# Solution: choosing the biaxial strain in the (100) plane that gives CeAu4Si2 (Cmmm) its wanted strain normal to the plane

The task is to find the biaxial strain in the (100) plane at which CeAu4Si2 (Cmmm) has a strain normal to the plane of −3.1 %, within 0.4 %. The runs use SevenNet-l3i5 in SevenNet 0.13.0. Runs can be done only at -3, -1.5, +1.5 and +3 %.

Run one is made at −3 % and gives 4.7 %.

Here the value is too high. It is known that a crystal that is stretched in a plane usually gets thinner across it, so +1.5 % is chosen next. The run gives −2.2 %.

Further in the same direction, at +3 %, the result is −4.3 %.

Final answer: none of the settings works. The results for +1.5 % and +3 %, two neighbouring settings, bracket the target of −3.1 %, but both lie outside the tolerance. The best is +1.5 %, with −2.2 %. Linear interpolation reaches the target at roughly +2.1 %.